For Li2O (antifluorite), the thickness of a film with (110) faces is sought at which the ionisation energy comes to 4.844 eV, within 0.008 eV. Each run is a calculation with PBE in Quantum ESPRESSO 7.5. The set of settings at which calculations were possible is limited to 4.9, 8.2, 11.5 and 14.7 Å.

A first run is made at 4.9 Å, giving 4.720 eV. A value that is too low at an extreme setting leaves only one direction open. Accordingly, 11.5 Å was examined next, and it gave 4.874 eV. The results at 4.9 Å and 11.5 Å lie on either side of the target, so the next run is placed between them, at 8.2 Å. It gives 4.844 eV. The result is therefore within the tolerance, and the search concludes.